**The formation energy of crystals of three elements: finding a match to a target**

The target is a formation energy of −0.3736 eV/atom, within 0.0600 eV/atom, among 13 crystals of three elements. Each candidate is calculated separately with LDA in CP2K. The table lists the known mean atomic mass of every candidate.

```
candidate          mean atomic mass (u)
CuPbO2 (P4mm)                        76
Hg3PbTe4 (P-43m)                    165
Al2PN (P3m1)                         25
Sn2Sb2Te5 (R3m)                     124
Zn3CdTe4 (P-43m)                    102
TiSn3S8 (R-3m)                       55
GaAl3N4 (P3m1)                       26
In2BiSb (P4mm)                      140
NaBF4 (Cmcm)                         18
AlInS3 (P6_3/mmc)                    48
Mg3Te2Se (C2/m)                      68
ScSbSe3 (R3m)                        81
Ga2InSb3 (P3m1)                     103
```

For crystals of three elements, earlier results link a higher mean atomic mass to a higher formation energy in most cases, which guides the choice of candidate. For CuPbO2, the first candidate, the formation energy is −0.9026 eV/atom. That is too low, so a crystal with a higher mean atomic mass comes next: Ga2InSb3, with 103 u. It gives −0.1167 eV/atom. Through the last two results, a straight line meets the target near a mean atomic mass of 94 u. Zn3CdTe4, with 102 u, is closest of those left and gives −0.4008 eV/atom. This crystal is the one looked for, found after three runs.